To determine at which biaxial strain in the (100) plane the minimum direct gap of ZnBeTeSe (Pmm2) comes to 1.272 eV (within 0.020 eV), we performed a series of revPBE+D3(BJ) calculations with Quantum ESPRESSO 7.5. Prior to these calculations, all structures were relaxed with PBE+D3(BJ). Runs can be carried out only at 0, +1.2, +2.4 and +3.6 %, with no intermediate settings.

Starting at 0 %, we obtain 1.516 eV. With the first run placed at one end of the range of settings and its result too high, all remaining candidates lie on a single side. Among them, +2.4 % comes next, and it gives 1.273 eV. The value is within the tolerance, which ends the search.